**A target mean nearest-neighbour distance among crystals that contain zirconium**

Among 12 crystals that contain zirconium, we search for one whose mean nearest-neighbour distance is 2.2134 Å within 0.0300 Å. The candidates are calculated one by one with PET-OMAD-S, using UPET. The table below lists the mean atomic mass of each candidate, which is already known.

| candidate | structure | mean atomic mass (u) |
|---|---|---|
| Zr4AlCd | P-6m2 | 84.05 |
| ZrTi2TaSi4 | Pmmm | 60.03 |
| Zr2SiGe | P2_1/m | 70.79 |
| Zr3Hf5C2N6 | Pm | 79.64 |
| ZrHf2CN2 | I4mm | 81.37 |
| Zr2AlC | P6_3/mmc | 55.36 |
| ZrGa3 | Cu3Au type | 75.10 |
| Zr2HfTiO8 | C222 | 44.73 |
| ZrIn2S2N2 | P-6m2 | 59.00 |
| Zr2HfNbO8 | P-4m2 | 48.49 |
| ZrSi2GeO8 | P3m1 | 29.00 |
| ZrHfV2Si2Ge2 | Pmm2 | 71.63 |

To choose among the candidates, we relied on a trend seen in earlier results for crystals that contain zirconium: a higher mean atomic mass mostly comes with a larger mean nearest-neighbour distance.

1. First we calculate Zr2SiGe and obtain 2.6290 Å.
2. To bring the value down, we take Zr2HfNbO8, which has a lower mean atomic mass (48.49 u). This gives 2.0524 Å.
3. A straight-line estimate through the latest two results gives a mean atomic mass of about 54.72 u. Of the candidates not yet calculated, Zr2AlC lies nearest, at 55.36 u, and yields 2.4636 Å.

After three runs, the search ends without a match. The results so far and the rule that guided the search both point to a wanted crystal with a mean atomic mass between 48.49 u and 55.36 u, but none of the candidates not yet tried falls in that range. The closest result was that of Zr2HfNbO8, at 2.0524 Å.